MnPt (P4/mmm): Fermi velocity controlled by biaxial strain in the (110) plane

To locate the biaxial strain in the (110) plane that brings the Fermi velocity of MnPt (P4/mmm) to 4.870 ×10⁵ m/s (tolerance 0.007 ×10⁵ m/s), we carried out a series of PBEsol calculations with GPAW 26.7.0. Calculations are available only at the following settings: -1, -0.5, 0, +0.5 and +1 %.

The search started at 0 % with a result of 4.816 ×10⁵ m/s. This is too low, and since the direction of change is not yet known, a second run was made at -1 %. It gives 4.769 ×10⁵ m/s. The straight line through the last two points meets the target at roughly +1.15 %. We therefore ran +1 %, the nearest available setting, and obtained 4.885 ×10⁵ m/s. The target lies between the results at 0 % and +1 %, so the next run was made at +0.5 %. It gives 4.849 ×10⁵ m/s. The search ends without a setting that meets the tolerance. The target of 4.870 ×10⁵ m/s falls between the results obtained at +0.5 % and +1 %, which are adjacent among the available settings. The nearest value, 4.885 ×10⁵ m/s, belongs to +1 %. A straight line between the two results would reach the target at about +0.79 %.